At which biaxial strain in the (001) plane does the strain normal to the plane of Lu2CdS4 (spinel) reach 1.9 %, within 0.2 %? We answer this with PBE calculations in GPAW 26.7.0. The accessible settings are restricted to -1.6, -0.8, +0.8 and +1.6 %.

Starting at -0.8 % gives 1.0 %. The current value is too low, and a crystal that is stretched in a plane usually gets thinner across it. The search therefore moves to -1.6 %, with 1.9 %. The target is reached at -1.6 %, with 1.9 %.